For 8 crystals that contain tantalum I look for an effective electron mass of 0.60 mₑ, allowing 0.07 mₑ. The effective electron mass is calculated in SIESTA with RPBE, one candidate after another. Before these calculations I relaxed the crystal structures with a different method, PBE.

From earlier calculations, the candidates have the minimum direct gaps shown here.

```
candidate         minimum direct gap (eV)
La2TaAlO7 (Cmmm)                    0.752
Y2TaNbO8 (P2)                       3.772
Ta2O5 (Pmm2)                        2.640
NaLiTaNbO6 (R3)                     3.177
LiTa2AgO6 (Cmmm)                    1.665
Ca2TaSbO6 (I4/m)                    1.698
YTaO4 (P2_1)                        3.385
La2ScTaO7 (Cmmm)                    2.825
```

In earlier results for crystals that contain tantalum, crystals with a larger minimum direct gap mostly had a larger effective electron mass. I rely on this when picking the next candidate. Beginning with YTaO4, I get 1.55 mₑ. To bring the value down I take Ta2O5, whose minimum direct gap of 2.640 eV is smaller. It yields 0.57 mₑ. This crystal fits 0.60 mₑ, and it ends the search after two runs.